The aim is to find, among 11 crystals of space group C2/m, a crystal whose mean nearest-neighbour distance is 2.8312 Å, to within 0.0400 Å. Candidates are calculated one after the other using PET-OMat-S in UPET 0.3.1.

The table below gives the known mean atomic mass for each candidate.

| candidate | mean atomic mass (u) |
|---|---|
| Sn7TeSe6 | 102 |
| In2Ni3Sb2 | 93 |
| TiTaAl6 | 49 |
| Li9Al4 | 13 |
| Nb3CN2 | 53 |
| Ti3VO8 | 27 |
| Na4Cr2NiPdF14 | 29 |
| V3CrO8 | 28 |
| WSi2GeO8 | 37 |
| Ba3Zn2As4 | 94 |
| FeNi2B3 | 34 |

As a guide, earlier results show that crystals of space group C2/m with a higher mean atomic mass mostly have a larger mean nearest-neighbour distance.

The first candidate is V3CrO8, and its mean nearest-neighbour distance comes out as 1.9254 Å.

Since the result is below the target, a crystal with a higher mean atomic mass comes next. In2Ni3Sb2, at 93 u, gives 2.6193 Å.

That is below the target. Next comes Sn7TeSe6, with a higher mean atomic mass of 102 u, and it gives 3.0263 Å.

A straight line through the last two results puts the target at a mean atomic mass of about 98 u. Of the candidates left, Ba3Zn2As4 comes nearest, at 94 u, and gives 2.8270 Å.

The result falls within the tolerance, so this crystal is the answer and no more candidates need checking.